Selecting from iodine-doped crystals that contain selenium by maximum gap near the Fermi level

Among 8 iodine-doped crystals that contain selenium, the aim is to find a crystal with a maximum gap near the Fermi level of 1.10 eV, within 0.03 eV. Each candidate is calculated in turn, using PBEsol in GPAW 26.7.0. For each candidate, the change in volume per atom is known from previous calculations. The values are as follows.

| candidate | crystal structure | defect | change in volume (%) |
|---|---|---|---|
| MnSe | R-3m | I-doped, cell of 28 atoms | 0.99 |
| Ge2SnTe2Se | P3m1 | I-doped, cell of 24 atoms | 0.91 |
| Ba2GeTe2Se2 | P2_1/m | I-doped, cell of 28 atoms | -0.25 |
| Ge2TeSe | R3m | I-doped, cell of 32 atoms | 0.54 |
| K3BaSe2Cl | P4/mmm | I-doped, cell of 28 atoms | 2.14 |
| BaGa4Se7 | Pc | I-doped, cell of 24 atoms | 3.87 |
| ZnSe | wurtzite | I-doped, cell of 36 atoms | 3.10 |
| Cd4TeSeS2 | I-42m | I-doped, cell of 32 atoms | 1.45 |

For iodine-doped crystals that contain selenium, a larger change in volume per atom has mostly been found together with a larger maximum gap near the Fermi level in earlier results. The search uses this to decide which candidate to calculate next.

The search starts with I-doped Ge2SnTe2Se, and the calculation gives 0.21 eV.

With the last result too low, I-doped BaGa4Se7 is chosen next for its larger change in volume per atom of 3.87 %. Its calculation gives 1.08 eV.

This crystal is therefore the one the search was looking for, and the search ends after two runs.